The question was which of 13 crystals of three elements had a shear modulus of 36.7 GPa, within 4.0 GPa. It was answered by PET-MAD-S 1.6 calculations in UPET 0.3.1, one candidate after another.

For each candidate, the mean nearest-neighbour distance from earlier calculations is given here.

```
candidate  structure  mean nearest-neighbour distance (Å)
CaPb2P2        P-3m1                                 2.81
Si21Ge2Sn       Cmm2                                 2.36
Al3B5As8          Cm                                 2.07
TaWO4           Cmmm                                 1.99
CdHgS2          P3m1                                 2.55
MgSn2Bi2        R-3m                                 3.07
Zr2HfN4         Imma                                 2.12
AlAuSn2        P-3m1                                 2.76
RbNa3F4         Cmmm                                 2.38
Al4PN3         P-43m                                 1.99
In2CuAg5        Pmm2                                 2.87
ZrMoN2          Pnnm                                 2.24
Li2AuGe        F-43m                                 2.67
```

Candidates were chosen using a trend seen in earlier results for crystals of three elements, where a larger mean nearest-neighbour distance mostly came with a lower shear modulus.

Al3B5As8 was taken as the first candidate. Its shear modulus was 57.6 GPa. The result was above the target, and the next candidate was chosen with a larger mean nearest-neighbour distance. This was ZrMoN2 (2.24 Å), which gave 154.1 GPa. For ZrMoN2, the value moved the wrong way despite the rule of thumb, which showed that the mean nearest-neighbour distance was not the only factor. The search was continued. To bring the value down, a larger mean nearest-neighbour distance was needed. In2CuAg5, with a mean nearest-neighbour distance of 2.87 Å, came next and gave 27.1 GPa. The straight line through the two latest results met the target at a mean nearest-neighbour distance of about 2.82 Å, and CaPb2P2, at 2.81 Å, was the nearest candidate left. It gave 13.9 GPa. CaPb2P2 did not follow the rule of thumb, and its result lay further from the target. The mean nearest-neighbour distance was thus not all that counted, and the search went on. To raise the value, a smaller mean nearest-neighbour distance was needed. Li2AuGe, with a mean nearest-neighbour distance of 2.67 Å, came next and gave 37.0 GPa. The search ended here, since this crystal was the one being looked for.